The target is a band gap of 2.34 eV for Al2InN3 (Cmc2_1), within 0.02 eV. We calculate with PW91 in SIESTA 5.4.2 to locate the biaxial strain in the (001) plane that gives it. The crystal structures stem from an earlier PBE relaxation. Runs are available at -1.5, 0, +1.5 and +3 % and at no other setting.

A first calculation at 0 % gives 2.26 eV.
Since the value falls short of the target and one run gives no direction, we add a run at +3 %. It returns 1.85 eV.
The last step goes the wrong way, so we try -1.5 %, on the other side. It gives 2.38 eV.
Between -1.5 % and 0 %, two adjacent settings, the result passes through 2.34 eV. Neither setting comes within the tolerance, and the search ends here. -1.5 % lies closest with 2.38 eV. A straight line through both results meets the target at about -1.0 %.

The following table records all runs of this study in the sequence in which we perform them.

```
strain (%),band gap (eV)
0,2.26
3,1.85
-1.5,2.38
```